# Finding the share of Te replaced by Se at which MgTe (wurtzite) reaches a set maximum zone-centre vibration frequency

The task is to find the share of Te replaced by Se at which MgTe (wurtzite) has a maximum zone-centre vibration frequency of 274.16 cm⁻¹, to within 2.00 cm⁻¹. I use PBEsol in VASP for the runs. The available settings are 0, 25, 50, 75 and 100 %. I cannot run the calculation at any other value.

At 50 %, the first calculation yields 293.13 cm⁻¹. This is too high. To learn which way to move, I run a second point at 75 %, which gives 303.53 cm⁻¹.

The straight line through the last two results crosses the target at about 4 %. At the nearest setting, 0 %, I get 275.36 cm⁻¹. This result is close enough to the target of 274.16 cm⁻¹, and I end the search after three runs.